### Screening crystals of space group P3m1 for a target mean nearest-neighbour distance

To find which of 12 crystals of space group P3m1 came to a mean nearest-neighbour distance of 2.562 Å, within 0.030 Å, candidates were calculated singly in SIESTA 5.4.2 with vdW-DF-cx.

The mean atomic mass was already known for each candidate and is listed below.

```json
[
  {"candidate": "Zr2W2Se5S3", "mean atomic mass (u)": 87},
  {"candidate": "TaSbCl", "mean atomic mass (u)": 113},
  {"candidate": "VSbCl", "mean atomic mass (u)": 69},
  {"candidate": "In2Au3SnBi3", "mean atomic mass (u)": 174},
  {"candidate": "Si4GeC3", "mean atomic mass (u)": 28},
  {"candidate": "Zn2NCl", "mean atomic mass (u)": 45},
  {"candidate": "NbMo2Te4Se2", "mean atomic mass (u)": 106},
  {"candidate": "TaIN", "mean atomic mass (u)": 107},
  {"candidate": "Hg6Se5S", "mean atomic mass (u)": 136},
  {"candidate": "MgZn3Se4", "mean atomic mass (u)": 67},
  {"candidate": "Pt4Te3Se3S2", "mean atomic mass (u)": 122},
  {"candidate": "NbSbCl", "mean atomic mass (u)": 83}
]
```

For crystals of space group P3m1, earlier results indicated that the mean nearest-neighbour distance was mostly larger where the mean atomic mass was higher. This rule guided the search. The search began with Zn2NCl, which gave 2.053 Å. Since the value fell short of the target, the next candidate was Pt4Te3Se3S2, with a higher mean atomic mass of 122 u. Its result was 2.569 Å. The crystal therefore met the requirement, and the search stopped here.